To find a crystal with a maximum zone-centre phonon frequency without LO shift of 405.14 cm⁻¹ within 20.00 cm⁻¹ among 9 crystals that contain calcium, candidates are calculated one after another with MACE-MPA-0 in MACE.

For all candidates, the mean atomic mass is available beforehand:

```
candidate   structure  mean atomic mass (u)
Ca2RuSnO6        I4/m                 39.59
CaLaTi2O6       Fm-3m                 37.07
Ca2SnPbO6        Pmm2                 50.21
CaBiAsO6         P312                 46.66
CaTe4S           Cmcm                 97.09
CaZn2Cd3O6       P3m1                 50.34
CaSeO4         P6_222                 30.51
Ca2NbRuO6      P4/mmm                 37.01
Ca3SnSe4         Pmmm                 69.35
```

The choice is guided by earlier results for crystals that contain calcium: in these, a higher mean atomic mass mostly comes with a lower maximum zone-centre phonon frequency without LO shift.

The search opens with CaLaTi2O6, at 744.60 cm⁻¹.

The value is too high, which points to a higher mean atomic mass. The next candidate, Ca3SnSe4 at 69.35 u, gives 201.96 cm⁻¹.

A straight line through the last two results puts the target at a mean atomic mass of about 57.26 u. Of the remaining candidates, CaZn2Cd3O6 comes nearest with 50.34 u and gives 516.62 cm⁻¹.

At this point the search is closed without a result. Its guiding rule and the values obtained so far require mean atomic mass between 50.34 u and 69.35 u. The untried candidates all lie outside this window. The nearest computed value was CaZn2Cd3O6's, at 516.62 cm⁻¹.